In this example we wanted to know at which strain along [11-20] under uniaxial stress the density of NbWTe2S2 (P3m1) reached 7.744 g/cm³, within 0.010 g/cm³. We answered this with PBE+D3(BJ) calculations in VASP 6.6.1. We restricted ourselves to -3, -1.5, 0 and +1.5 %, because no calculations could be carried out at any other setting.

At −3 %, the first calculation gave 7.848 g/cm³. At this point the value was too high. We knew that stretching a crystal usually lowers its density, so we chose −1.5 % as the next setting, on the side that this pointed to. It gave 7.785 g/cm³.

A straight line through the last two runs reached the target at about −0.5 %. The nearest setting available was 0 %, which gave 7.715 g/cm³. The results for −1.5 % and 0 % lay on either side of the target of 7.744 g/cm³, but each was outside the tolerance. Because −1.5 % and 0 % were adjacent settings, the search stopped here. The nearest result came from 0 %, at 7.715 g/cm³. Interpolating linearly, we found that the target would be met at about −0.6 %.